**Screening films with (100) faces by ionisation energy**

The task: find one of 13 films with (100) faces whose ionisation energy is 5.741 eV, within 0.100 eV. We calculate candidates one by one with LDA in SIESTA 5.4.2. PBEsol provides the relaxed structures. The calculations here start from them.

For each candidate, earlier calculations provide the band gap. We list these values below.

```
candidate       crystal structure             film  band gap (eV)
Mg3Zn2O5(100)                C2/m           17.3 Å            0.3
Al2GaP3(100)                I-4m2            7.7 Å            1.2
Si5Ge(100)                  I-4m2  5.8 Å, H-capped            1.4
MgCdF4(100)                  Cmmm           13.9 Å            2.9
Al5As4P(100)                I-4m2            4.0 Å            1.9
NbGaO4(100)                  C2/m           17.9 Å            3.2
AlGaInAs3(100)               Imm2            8.2 Å            1.0
Si2CN4(100)                  Aea2           13.8 Å            3.6
Mg5TeS4(100)                I-4m2            4.1 Å            1.3
SiO2(100)                  Pna2_1           12.7 Å            2.3
Li3SbO4(100)               I4/mmm           10.4 Å            1.6
AlH3(100)                    Pnnm            8.1 Å            2.3
Zn3Hg2Te5(100)              I-4m2            4.4 Å            1.9
```

Earlier results for films with (100) faces show that those with a larger band gap mostly have a higher ionisation energy. We use this to guide the choice.

We start with Si5Ge(100). The result is 4.867 eV.

Too low. Al5As4P(100) has a larger band gap, 1.9 eV. Its result is 5.683 eV.

That matches the target of 5.741 eV, and we stop here after two runs.